### Biaxial strain in the (001) plane and the mean nearest-neighbour distance of CoRuMo2Si2 (Pmmm)

The aim was to find the biaxial strain in the (001) plane at which the mean nearest-neighbour distance of CoRuMo2Si2 (Pmmm) reached 2.4112 Å, within 0.0020 Å. Each run was a PBE calculation in Quantum ESPRESSO. Only -2.4, -1.2, 0, +1.2 and +2.4 % were available as settings for the runs.

The starting point was 0 %, where the value came out as 2.4273 Å.

The last value was too high. The next setting, -2.4 %, was taken from the side indicated by the fact that stretching a crystal usually moves its atoms apart, and the run gave 2.4112 Å.

The result matched the target of 2.4112 Å within the tolerance, and no further runs were made.